The maximum zone-centre phonon frequency without LO shift of 14 crystals of space group P3m1 is calculated one by one with PBEsol in VASP until one comes to 258.4 cm⁻¹ within 20.0 cm⁻¹. The candidates and their mean atomic masses, known in advance:

```
candidate   mean atomic mass (u)
Al2GaP3                    36.10
AlTlAsP                    84.31
Zn2BeSe2S                  54.96
Al2InN3                    35.13
ScGaAsP                    55.14
TiMo3CN3                   48.72
AlIn5As3P3                 76.56
NbVC                       51.95
YAl3N4                     28.23
CaGaSiH                    34.72
Cu2AgRh                    84.47
Si2SnC3                    35.15
NbSi3C4                    28.15
InBAsN                     53.64
```

Within crystals of space group P3m1, earlier data link a higher mean atomic mass with a lower maximum zone-centre phonon frequency without LO shift in most cases. This guides the choice, and the rule is not applied beyond crystals of space group P3m1.

1. Starting with Al2InN3, the calculated maximum zone-centre phonon frequency without LO shift is 779.0 cm⁻¹.
2. The next candidate, AlIn5As3P3, has a higher mean atomic mass of 76.56 u and gives 359.0 cm⁻¹.
3. Above target, so a higher mean atomic mass is needed. AlTlAsP, at 84.31 u, gives 371.0 cm⁻¹.
4. Contrary to the rule of thumb, AlTlAsP moves the result away from the target, which shows that the mean atomic mass is not the only factor. The search continues. The next candidate, Cu2AgRh, has a higher mean atomic mass of 84.47 u and gives 249.3 cm⁻¹.

This matches the target of 258.4 cm⁻¹ within the tolerance, so the crystal is the one looked for.